I search for the biaxial strain in the (010) plane that gives BaTi2PbO6 (Pmm2) a strain normal to the plane of −0.5 % (tolerance 0.1 %), calculating with PBEsol in VASP 6.6.1. Runs are possible at -1.6, -0.8, +0.8 and +1.6 % only, so I have to work with those points.

At −1.6 % the first run gives 1.1 %. A crystal that is stretched in a plane usually gets thinner across it. With the current value too high, that points me to +0.8 %, and the run there gives −0.5 %. Close enough to −0.5 %. I stop the search after two runs.